Target: a maximum zone-centre phonon frequency without LO shift of 397 cm⁻¹, within 20 cm⁻¹, for one of 9 crystals that contain zirconium. Calculations are done one at a time with MACE-MPA-0 in MACE. Known mean nearest-neighbour distance values for the candidates, from earlier calculations:

```
candidate      structure  mean nearest-neighbour distance (Å)
BaZrAl2O6            R32                                2.019
ZrCoGe2           P4/nmm                                2.573
ZrTi3Si4            Pmm2                                2.613
BaZrS3              P3m1                                2.693
ZrSeO       half-Heusler                                2.616
ZrHfTi2N4           Pmm2                                2.183
ZrTa2Ge3           P-3m1                                2.638
SrZrAg2Sn2           R3m                                2.863
ZrZn2SiO6             R3                                1.883
```

Earlier results for crystals that contain zirconium show that those with a larger mean nearest-neighbour distance mostly have a lower maximum zone-centre phonon frequency without LO shift. This guides the choice. Run 1 is ZrTa2Ge3. Result: 225 cm⁻¹. The result is below target. Next comes ZrHfTi2N4, whose mean nearest-neighbour distance is smaller at 2.183 Å, and it gives 599 cm⁻¹. To bring the value down, ZrCoGe2 is chosen (mean nearest-neighbour distance 2.573 Å, larger). Result: 294 cm⁻¹. Closest so far: ZrCoGe2, at 294 cm⁻¹. The search rule and the results point to a mean nearest-neighbour distance from 2.183 Å to 2.573 Å for the wanted crystal, and no untried candidate has one in that range. Search closed after three runs with no crystal found.